## Searching crystals of space group P2_1 that contain oxygen for a target band gap

The target is a band gap of 2.541 eV, within 0.050 eV, and the candidates are 11 crystals of space group P2_1 that contain oxygen. Calculations with PBEsol in CP2K are run for one candidate after another.

Before the search begins, the volume per atom of each candidate is taken from earlier calculations and listed in the table that follows.

| candidate | volume per atom (Å³) |
|---|---|
| Ba2SiGeO6 | 16.8 |
| TiNbNO3 | 10.2 |
| SiGeO4 | 15.7 |
| SnSiO4 | 17.5 |
| TiGeN2O | 15.6 |
| ZrTiO4 | 10.2 |
| YTaO4 | 11.6 |
| SiGeN2O | 13.0 |
| YNbO4 | 11.9 |
| HfNbNO3 | 11.0 |
| ZrNbNO3 | 11.2 |

Previous results for crystals of space group P2_1 that contain oxygen point to a common trend, in which candidates with a larger volume per atom mostly have a larger band gap. This trend is used to pick the next candidate. The first crystal to be calculated is SnSiO4, and the result is 2.770 eV. To bring the value down, the next candidate should have a smaller volume per atom. The choice is Ba2SiGeO6, at 16.8 Å³, which gives 3.687 eV. With Ba2SiGeO6, the result moved away from the target instead of toward it. The volume per atom is a useful guide but not a complete one, and the search continues. Because the value is too high, the search turns to YNbO4, which has a smaller volume per atom (11.9 Å³). The calculation gives 2.531 eV. That meets the target of 2.541 eV within the tolerance, and the search stops after three runs.